Among 10 elemental crystals, the aim is to find a crystal with an electron–phonon coupling constant of 0.489, within 0.020. The calculations use PBEsol in the unnamed plane-wave code and treat one candidate at a time.

The table below collects the Fermi velocity of the candidates, as found in earlier calculations.

<table>
<tr><th>candidate</th><th>structure</th><th>mean Fermi velocity (×10⁵ m/s)</th></tr>
<tr><td>Rh</td><td>fcc</td><td>6.2</td></tr>
<tr><td>Rb</td><td>bcc</td><td>7.3</td></tr>
<tr><td>Lu</td><td>R-3m</td><td>2.8</td></tr>
<tr><td>K</td><td>fcc</td><td>8.0</td></tr>
<tr><td>Rh</td><td>hcp</td><td>4.2</td></tr>
<tr><td>Cu</td><td>P6_3/mmc</td><td>10.2</td></tr>
<tr><td>Au</td><td>I4/mmm</td><td>13.4</td></tr>
<tr><td>Zr</td><td>fcc</td><td>5.1</td></tr>
<tr><td>Li</td><td>fcc</td><td>8.0</td></tr>
<tr><td>Y</td><td>R-3m</td><td>2.7</td></tr>
</table>

Since earlier results for elemental crystals show that those with a higher Fermi velocity mostly have a smaller electron–phonon coupling constant, the Fermi velocity of each candidate offered a guide to where its electron–phonon coupling constant would lie.

Au is calculated first. Its electron–phonon coupling constant is 0.164.

This is too low, so a crystal with a lower Fermi velocity is next: Cu, whose Fermi velocity is 10.2 ×10⁵ m/s. It gives 0.134.

With Cu, the result moved in the wrong direction, so the Fermi velocity does not fully determine the outcome. The search continues from here. With the value too low, a candidate with a lower Fermi velocity follows. Rb, whose Fermi velocity is 7.3 ×10⁵ m/s, gives 0.164.

The result lies below the target. The next candidate therefore has a lower Fermi velocity: Rh (hcp), at 4.2 ×10⁵ m/s, which gives 0.469.

This is the crystal sought, since its result meets the target of 0.489.